At which thickness of a film with (001) faces does the minimum direct gap of BaS (rock salt) reach 2.02 eV, within 0.01 eV? To answer this, calculations with PBE+D3(BJ) in GPAW are run at several settings. In answering it, we can draw only on calculations at 9.6, 12.9, 16.1 and 19.3 Å, the settings at which runs are possible.

At 19.3 Å, the initial run gives a value of 2.00 eV.
An extreme setting was used for the first run, and the value it produced is too low. This leaves settings on one side only, and the natural next step is 12.9 Å. That run gives 2.06 eV.
Since the runs at 12.9 Å and 19.3 Å bracket the target, we choose 16.1 Å, which lies between them, and obtain 2.02 eV.
The target is met at 16.1 Å, where the result is 2.02 eV. This took three runs.